**Screening of crystals of three elements for a given Debye temperature**

Among 15 crystals of three elements, we searched for one with a Debye temperature of 312 K to within 20 K. Each candidate was calculated in turn with PBE as implemented in SIESTA. Earlier calculations provide the volume per atom for every candidate. These values are given in the following table.

\begin{tabular}{lr}
\hline
candidate & volume per atom (Å³) \\
\hline
CsMnF3 (cubic perovskite) & 16.409 \\
TiPdSi (half-Heusler) & 16.997 \\
ZnCdO2 (P4/mmm) & 12.074 \\
Li2MoO4 (spinel) & 11.121 \\
ScInN2 (P4/mmm) & 12.477 \\
ScInN2 (P3m1) & 15.440 \\
Al2FeRh (Heusler) & 12.763 \\
LiHgO (P4/mmm) & 13.568 \\
GaAlSb2 (P-4m2) & 30.513 \\
CdCu2Sn (P-6m2) & 19.365 \\
LuMgHg2 (Heusler) & 21.127 \\
KTlCl2 (P-3m1) & 32.600 \\
HfPtGe (half-Heusler) & 19.744 \\
TiPtGe (half-Heusler) & 18.033 \\
TaVN2 (P-6m2) & 9.893 \\
\hline
\end{tabular}

The search is guided by a trend seen in earlier results for crystals of three elements. In these, a larger volume per atom is mostly accompanied by a lower Debye temperature.

We started with GaAlSb2, which gave 265 K. The value was too low. The next candidate, LuMgHg2, has a smaller volume per atom of 21.127 Å³, and it gave 215 K. For LuMgHg2, the result went in the wrong direction. The volume per atom alone therefore does not settle the outcome. To raise the result, the next candidate needed a smaller volume per atom. TiPdSi, with 16.997 Å³, gave 397 K. A linear estimate based on the last two results points to a volume per atom of about 18.926 Å³. The next candidate was therefore CdCu2Sn, at 19.365 Å³, which gave 162 K. The last two results define a straight line that reaches the target at a volume per atom of about 17.854 Å³. The nearest remaining candidate, TiPtGe with 18.033 Å³, gave 304 K. It is therefore the crystal that was looked for. The search required five runs.